Searching crystals of three elements for a target minimum direct gap

Among 13 crystals of three elements, you look for a minimum direct gap of 1.16 eV, with a tolerance of 0.20 eV. The calculations run one by one in GPAW with GLLB-SC. A separate PBEsol relaxation fixed the crystal structures before this step. You start from the known mean atomic masses of the candidates, listed below.

```
candidate,structure,mean atomic mass (u)
NaAgCl2,P-3m1,50.4
HfSO,P2_13,75.5
Ca2BiCl,P3m1,81.1
ZrHfSe4,P-4m2,97.6
Al2SbAs,P3m1,62.7
NaAsF6,R-3,26.5
ZrSnS4,I-4,56.4
MgHgS2,P3m1,72.3
NaSi2N3,Cmc2_1,20.2
Sr2SnO4,I4/mmm,51.1
Al2BN3,P-3m1,17.8
GaAgO2,P6_3/mmc,52.4
Ge2SiN4,Cc,32.8
```

Among crystals of three elements, those with a higher mean atomic mass mostly have a smaller minimum direct gap in earlier results, and this guides our choice. For Al2BN3, the first candidate, you obtain 6.01 eV. The value is too high. Next is Al2SbAs, whose mean atomic mass of 62.7 u is higher, and the result is 1.09 eV. Al2SbAs yields 1.09 eV and meets the target. This takes two runs in total.